# Finding the share of Ga replaced by Al at which MgGa4CdO8 (F-43m) reaches a target volume per atom

This search varies the share of Ga replaced by Al for MgGa4CdO8 (F-43m) until its volume per atom comes within 0.050 Å³ of 10.997 Å³. Each run uses PBEsol in VASP 6.6.1. Runs are possible only at 0, 25, 50, 75 and 100 %.

We start at 25 % and get 10.770 Å³. That is too low. One run does not show which way to go, so a second run follows at 75 %. It gives 10.298 Å³. A straight line through the last two results puts the target at roughly 1 %. At 0 %, the nearest setting available, the value is 11.009 Å³. With this result inside the tolerance, the search ends. It takes three runs in all.